This search looks for a crystal with an effective hole mass of 2.1 mₑ, within 0.1 mₑ, among 13 crystals that contain scandium. Each candidate in turn gets an LDA calculation in SIESTA. Earlier calculations provide the following values of the band gap for the candidates.

| candidate | structure | band gap (eV) |
|---|---|---|
| Ba3Sc2O5F2 | I4/mmm | 3.95 |
| Sc2InBiO6 | Cm | 2.10 |
| ScPO4 | I4_1/amd | 4.70 |
| LiScZr2O6 | C2/m | 3.31 |
| YScAlInN4 | Pmm2 | 1.26 |
| Sc3Al2InN6 | P3m1 | 1.91 |
| Sc2Al3In3N8 | Cmm2 | 1.88 |
| ScGeBiTe4 | R3m | 0.48 |
| ScSb3Te5S | R3m | 0.33 |
| Sc2AlInN4 | P3m1 | 1.96 |
| Sc3Al2N5 | Immm | 0.43 |
| Sc2TaNbO8 | Immm | 2.14 |
| Y3Sc2Al3N8 | Cm | 1.17 |

Earlier results for crystals that contain scandium show that those with a larger band gap mostly have a larger effective hole mass. This guides the choice of the next candidate.

For the first candidate, ScSb3Te5S, the calculation yields an effective hole mass of 0.1 mₑ. Since the value is too low, the next choice is ScPO4, with a larger band gap of 4.70 eV. The calculation returns 2.1 mₑ. With this result, the crystal matches the target, and the search finishes.